# Exercise: matching an ionisation energy within a set of films with (11-20) faces

The task is to find, among 9 films with (11-20) faces, a crystal whose ionisation energy is 5.188 eV within 0.060 eV. Each candidate is computed in turn with PBE+D4 in CP2K 2026.2. These values were computed on structures relaxed beforehand with PBEsol. From earlier calculations we already have the band gap for every candidate:

\begin{tabular}{lrrr}
\hline
candidate & crystal structure & film & band gap (eV) \\
\hline
GaAl3N4(11-20) & P3m1 & 7.8 Å & 2.5 \\
LiAgF2(11-20) & P6\_3/mmc & 7.3 Å & 1.9 \\
GaAs(11-20) & wurtzite & 4.0 Å & 1.8 \\
AlBiO3(11-20) & R3c & 5.4 Å & 2.3 \\
MgZnSe2(11-20) & P3m1 & 6.1 Å & 2.5 \\
InCuO2(11-20) & P6\_3/mmc & 6.6 Å & 0.2 \\
InAlN2(11-20) & P3m1 & 8.3 Å & 1.1 \\
GaBP2(11-20) & P3m1 & 7.0 Å & 1.0 \\
In2AsN(11-20) & P3m1 & 7.7 Å & 0.4 \\
\hline
\end{tabular}

Among films with (11-20) faces, earlier results show that the ionisation energy is mostly higher where the band gap is larger. This rule guides the search. Starting with LiAgF2(11-20), the calculation gives an ionisation energy of 6.294 eV. To bring the value down, In2AsN(11-20) is calculated (band gap 0.4 eV, smaller): 4.889 eV. To bring the value up, the next candidate has a larger band gap: GaBP2(11-20) (1.0 eV). It returns 5.218 eV. Here we have found the crystal in question, and no further run is needed.